### RuS2 (Pa-3): biaxial strain in the (001) plane required for a given volume per atom

We look for the biaxial strain in the (001) plane at which RuS2 (Pa-3) has a volume per atom of 14.1 Å³, within 0.1 Å³. The runs use PBEsol in Quantum ESPRESSO. Only the following settings are available for calculation: -1.5, -0.75, 0, +0.75 and +1.5 %.

The search begins at 0 %, where the value is 14.5 Å³.

The current result is too high. It is known that stretching a crystal usually gives it more volume. The search therefore moves to -0.75 %, which yields 14.3 Å³.

From the last two runs, a straight line puts the target near -1.50 %. Taking the closest setting, -1.5 %, gives 14.1 Å³.

The result lies within the tolerance, and the search stops here, after three runs.

For reference, the runs are tabulated here in the order in which they were carried out.

```
strain (%),volume per atom (Å³)
0,14.5
-0.75,14.3
-1.5,14.1
```